**Strain along [0001] under uniaxial stress required for a specified magnetocrystalline anisotropy per volume in MnB2 (P6/mmm)**

Target: a magnetocrystalline anisotropy per volume of -0.543 MJ/m³ for MnB2 (P6/mmm), tolerance 0.004 MJ/m³. Variable: strain along [0001] under uniaxial stress. Calculations: PBEsol in the unnamed plane-wave code. Calculations can be carried out for -1.2, 0, +1.2 and +2.4 % only, and at no other setting.

At 0 %, the first result is -0.506 MJ/m³. Since the result exceeds the target and a single point gives no direction, a probe at -1.2 % follows. It returns -0.545 MJ/m³. The result meets the target of -0.543 MJ/m³ within tolerance. The search ends after two runs. Interpolation between the runs puts exactly -0.543 MJ/m³ at about -1.14 %.